Among 11 crystals that contain platinum, we look for a degree of spin polarisation near the Fermi level of 61.8 %, with a tolerance of 2.0 %. The degree of spin polarisation near the Fermi level is calculated with SCAN in VASP, one crystal after another. The table below lists the mean nearest-neighbour distance of each candidate, taken from earlier calculations.

\begin{tabular}{lr}
\hline
candidate & mean nearest-neighbour distance (Å) \\
\hline
VPt3 (Cu3Au type) & 2.726 \\
V2NiPtSi2 (R3m) & 2.351 \\
Fe2CoNi4Pt (Pmmm) & 2.481 \\
CoPt (R-3m) & 2.621 \\
FePt3 (Cu3Au type) & 2.717 \\
CoPt (CsCl type) & 2.599 \\
FePt (P4/mmm) & 2.658 \\
Ni3Pt (Cu3Au type) & 2.540 \\
NiPt (P4/mmm) & 2.601 \\
CoNi6Pt (R-3m) & 2.384 \\
FeCo2Pt (C2/m) & 2.518 \\
\hline
\end{tabular}

In earlier results for crystals that contain platinum, a larger mean nearest-neighbour distance usually came with a lower degree of spin polarisation near the Fermi level. The search makes use of this. The first candidate is CoPt (CsCl type), and its degree of spin polarisation near the Fermi level comes out as 74.8 %. This is too high, so we go to a crystal with a larger mean nearest-neighbour distance: FePt, whose mean nearest-neighbour distance is 2.658 Å. It gives 52.0 %. A straight line through the last two results puts the target at a mean nearest-neighbour distance of about 2.633 Å. Of the crystals left, CoPt (R-3m) comes nearest, at 2.621 Å, and gives 61.2 %. The search ends here, since this crystal is the one sought.